Task: find the thickness of a film with (110) faces that gave Ca3BN3 (P4/mmm) a minimum direct gap of 0.704 eV, to within 0.010 eV. The calculations were done with PBEsol in GPAW. Only 5, 7.5, 10 and 12.5 Å were open to calculation, so the answer had to be chosen from among these values.

We began at 10 Å and obtained 0.761 eV.

Too high, but one run alone did not reveal which way to move. A run at 7.5 Å followed and gave 0.859 eV.

Since the last step had gone the wrong way, we tried 12.5 Å instead, which gave 0.699 eV.

The result was close enough to 0.704 eV, within the tolerance, and the search stopped here.